## Finding the share of Ge replaced by C that gives Si7Ge3 (Imm2) a chosen lattice parameter a

In this part I wanted to find out at which share of Ge replaced by C the lattice parameter a of Si7Ge3 (Imm2) reaches 3.5182 Å, within 0.0400 Å. To answer this I ran calculations with PBE in GPAW. The settings available to me were 0, 33.3, 66.7 and 100 %, and no others.

I began with a run at 33.3 %, which gave 3.7401 Å. The first result was too high. To see which direction would bring it down, I also calculated at 0 % and got 3.9295 Å. A linear estimate from the last two runs put the target at about 72 %. I could not use that value exactly, so I ran 66.7 % instead and obtained 3.5359 Å. Since this lies within the tolerance, I took it as the final result and stopped.